**Finding the strain along [111] under uniaxial stress at which C (diamond) reaches a target transverse strain**

At which strain along [111] under uniaxial stress does the transverse strain of C (diamond) reach 0.066 %, within 0.010 %? We answer this with rev-vdW-DF2 calculations in CP2K 2026.2. We can only run the calculation at -2.4, -1.2, +1.2 and +2.4 %. No other settings are available.

Our first calculation is at +2.4 %. It yields -0.105 %.

With the value too low, and knowing that a crystal that is stretched in one direction usually shrinks across it, we choose -1.2 %. This run gives 0.061 %. It is within the tolerance. So two runs were enough to reach the target.